Suppose we need a crystal with a defect formation energy of 0.96 eV, within 0.20 eV, from a set of 12 point defects in crystals that contain magnesium. Calculations with PET-OMat-S in UPET are done for one candidate after another. We begin from the maximum shift of a host atom of each candidate, known from earlier calculations and shown in the table below.

| candidate | crystal structure | defect | max. shift of a host atom (Å) |
|---|---|---|---|
| NaMgAs | P4/nmm | Mg-on-Na antisite, −2.4% biaxial strain in the (001) plane, cell of 24 atoms | 0.09 |
| Mg4SiSnO8 | F-43m | Si-on-Mg antisite, cell of 28 atoms | 0.20 |
| MgI2 | – | Mg-on-I antisite, sheet, cell of 36 atoms | 0.22 |
| Mg6AgAu | P4/mmm | Mg-on-Au antisite, cell of 32 atoms | 0.09 |
| Mg3Te2Se | I-4m2 | Mg vacancy (next to 4 Te), cell of 29 atoms | 0.26 |
| MgZnF4 | Cmmm | Zn vacancy, −2% biaxial strain in the (001) plane, cell of 23 atoms | 0.14 |
| MgCuP | Pnma | P-on-Cu antisite, cell of 24 atoms | 0.50 |
| Mg4ZnCdO6 | P-3m1 | Zn-on-Cd antisite, cell of 48 atoms | 0.10 |
| Mg3AlPt2 | Fd-3m | Al vacancy, cell of 23 atoms | 0.11 |
| MgGeN2 | Pna2_1 | N vacancy (site 1 of 2), cell of 31 atoms | 0.11 |
| MgZn3O4 | Cm | Zn vacancy (site 1 of 3), −2.4% biaxial strain in the (11-20) plane, cell of 31 atoms | 0.18 |
| MgCdS2 | P3m1 | Cd vacancy, cell of 35 atoms | 0.12 |

In earlier results for point defects in crystals that contain magnesium, the maximum shift of a host atom and the defect formation energy mostly rise together, those with a larger maximum shift of a host atom having a higher defect formation energy. We follow this trend in choosing.

A first calculation for the Zn vacancy in MgZn3O4 yields a defect formation energy of 5.24 eV. The value lies above the target, so the next candidate should have a smaller maximum shift of a host atom. We choose the Mg-on-Na antisite in NaMgAs (0.09 Å) and obtain 1.04 eV. It matches the target of 0.96 eV, and the search stops with this crystal.